Using VASP 6.6.1 with PBEsol, we search for the biaxial strain in the (001) plane that brings the maximum zone-centre phonon frequency without LO shift of ZnSe (zinc blende) to 206.42 cm⁻¹ within 0.50 cm⁻¹. Calculations are available only at 0, +1.2, +2.4 and +3.6 %.

We start at +3.6 % and obtain 199.71 cm⁻¹. The first run used a setting at one end of the available range and gave a value below the target, so only settings on one side remain. The next run, at +1.2 %, gives 206.39 cm⁻¹. No further adjustment is required, as this result meets the tolerance.